Goal: a volume per atom of 17.029 Å³ for Ti2Ag (I4/mmm), within 0.010 Å³, set by biaxial strain in the (001) plane. All runs are r2SCAN calculations in VASP 6.6.1. Only the following settings are available for runs: -1, 0, +1 and +2 %.

A first calculation at 0 % yields 17.110 Å³. Stretching a crystal usually gives it more volume. As the value is too high, −1 % is the next setting to try. It gives 17.024 Å³. This is close enough to 17.029 Å³. The search is complete.